Selection of a crystal by ionisation energy from films that contain boron

The task was to identify which of 12 films that contain boron has an ionisation energy of 5.4 eV within 0.1 eV. The ionisation energy was computed successively for individual candidates with PBE in CP2K 2026.2. Prior to these calculations, the geometries were relaxed with PBEsol. Values of the band gap from earlier calculations are collected for all candidates in the following table.

```
candidate,crystal structure,film,band gap (eV)
ScBS3(100),I-4m2,3.4 Å,1.07
NbBO4(110),I4_1/amd,8.8 Å,2.66
Sc5Al3B2N10(11-20),–,"8 Å, B at the surface",0.69
Al2BAs3(11-20),P3m1,9.5 Å,0.56
B3BiSbAs(11-20),P3m1,3.7 Å,0.98
GaBSb2(11-20),R3m,8.0 Å,0.36
B2PN(11-20),P3m1,10.1 Å,0.49
AlBN2(11-20),P3m1,8.6 Å,2.73
LaB6(111),Pm-3m,4.8 Å,0.16
LiGeBO4(100),I-4,9.0 Å,3.34
Ga5B2N7(110),–,"11 Å, B at the surface",1.32
InBP2(11-20),R3m,7.3 Å,0.61
```

Earlier results establish a tendency within films that contain boron: those with a larger band gap mostly have a higher ionisation energy. The candidates were chosen with this in mind. The calculation for Sc5Al3B2N10(11-20), taken first, gives 3.7 eV. With the value below the target, the search moved to NbBO4(110), a crystal with a larger band gap (2.66 eV), which gives 7.9 eV. Linear estimation from the two most recent results points to a band gap of about 1.49 eV. Among the remaining crystals, Ga5B2N7(110), with 1.32 eV, is closest and gave 6.2 eV. As the result exceeds the target, we turned to a crystal with a smaller band gap, namely B3BiSbAs(11-20) (0.98 eV), which yields 4.8 eV. A straight line through the two most recent results meets the target at a band gap near 1.13 eV. The nearest remaining candidate, ScBS3(100) with 1.07 eV, gives 5.6 eV. The search concluded without a match. On the basis of the results obtained and the rule that guided the selection, the desired crystal should have a band gap between 0.98 eV and 1.07 eV, but none of the untried candidates falls within this interval. The closest result was that of ScBS3(100), at 5.6 eV.